Setting the mean nearest-neighbour distance of Sc2AlGaN4 (P3m1): a search over share of Ga replaced by B

The question is which share of Ga replaced by B brings the mean nearest-neighbour distance of Sc2AlGaN4 (P3m1) to 1.88 Å, within 0.01 Å. Calculations with SevenNet-0 in SevenNet answer it. The available settings are limited to 0, 33.3, 66.7 and 100 %.

At 100 % the result is 1.85 Å. The first run used the setting at one end of the range, and its value came out too low. That leaves only the settings on one side, so 66.7 % is tried next. It gives 1.88 Å. The result lies within tolerance. Total: two runs.